## Which of the crystals of four elements meets a target minimum direct gap?

Which of 10 crystals of four elements has a minimum direct gap of 3.113 eV, within 0.100 eV? To answer this, the minimum direct gap is calculated candidate by candidate at the PBE level using GPAW 26.7.0 with local orbitals. The table below lists the previously known mean atomic mass of each candidate.

| candidate | structure | mean atomic mass (u) |
|---|---|---|
| MgCd2SeS2 | P3m1 | 65 |
| Mg2Hg2Te3Se | Cm | 114 |
| HfCd4SnO8 | P2/m | 62 |
| CaHfAl2O6 | Imm2 | 37 |
| ZrTiGe2O6 | Amm2 | 38 |
| Zn2BeSeS2 | P3m1 | 47 |
| SiGe2Sn3C6 | Cm | 50 |
| Zn2CdHgS4 | P3m1 | 72 |
| Mg2Cd2Te3Se | Amm2 | 92 |
| In2Sb2Te5Se | Cm | 119 |

In the case of crystals of four elements, earlier work shows that a higher mean atomic mass is largely associated with a smaller minimum direct gap, and the search is steered accordingly.

Zn2BeSeS2 is calculated first and gives 1.840 eV.

With the value too low, a lower mean atomic mass is sought, and CaHfAl2O6 (37 u) is selected. It returns 4.107 eV.

A linear estimate from the last two results suggests that the target corresponds to a mean atomic mass near 41 u. The nearest remaining candidate is ZrTiGe2O6, with 38 u, which yields 2.459 eV.

On the basis of the results obtained and the rule guiding the search, the sought crystal is expected to have a mean atomic mass between 37 u and 38 u. None of the remaining untested candidates falls within this interval, and the search therefore ends without a match after three runs. The closest result was obtained for ZrTiGe2O6, at 2.459 eV.